The aim was to find the biaxial strain in the (010) plane for which the volume per atom of Ni2Ir2SiGe3 (Pm) equals 14.17 Å³ to within 0.02 Å³. To this end, PBEsol calculations were run with VASP. No runs can be carried out except at -1.5, 0, +1.5 and +3 %.

At +1.5 %, a value of 14.34 Å³ was obtained in the first run.

So far the result is too high. It is known that stretching a crystal usually gives it more volume. Accordingly, 0 % is chosen as the next setting, and 14.18 Å³ is obtained. The target of 14.17 Å³ is thus met within the tolerance, and the search is ended after two runs.